We search 10 crystals that contain indium for a band gap of 0.19 eV, within 0.03 eV. Candidates are calculated one by one with revPBE+D3(BJ) in SIESTA. Earlier calculations give the volume per atom of each candidate:

| candidate | structure | volume per atom (Å³) |
|---|---|---|
| In4Sb3P | P-43m | 32.4 |
| InP | zinc blende | 25.6 |
| In2AsP | P-4m2 | 27.0 |
| AlInO3 | R3c | 10.2 |
| InAs | zinc blende | 28.6 |
| In4SbP3 | P-43m | 27.7 |
| GaInSb2 | R3m | 32.1 |
| In3SbP2 | P3m1 | 28.5 |
| InSb | zinc blende | 35.0 |
| In8Te2Se3S3 | P3m1 | 29.0 |

Earlier results on crystals that contain indium show volume per atom and band gap moving in opposite directions in most cases. So a larger volume per atom points to a smaller band gap.

The first calculation, for InSb, gives a band gap of 0.00 eV.

Since the value is too low, the next candidate has a smaller volume per atom. That is In4Sb3P, with 32.4 Å³. Its result is 0.00 eV.

This lies below the target. We move to a smaller volume per atom and pick GaInSb2 (32.1 Å³). It gives 0.00 eV.

That is too low. So we take a crystal with a smaller volume per atom: In8Te2Se3S3, at 29.0 Å³. It gives 0.20 eV.

That matches the target of 0.19 eV. The search ends here.